This search concerns Ga2O3 (corundum): which uniaxial strain along z brings its minimum direct gap to 3.49 eV, within 0.01 eV? Each run is a calculation with LDA in the unnamed plane-wave code. Calculations are possible at -2.25, -1.5, -0.75 and 0 % and at no other settings.

A first run is made at 0 %. It gives 3.31 eV. The first value, obtained at the extreme setting, falls short of the target. Only one side is left open, and the next run, with -1.5 %, gives 3.46 eV. The direction was correct but the distance insufficient, so -2.25 % is tried next. It yields 3.49 eV. This is within the tolerance, and the search ends here.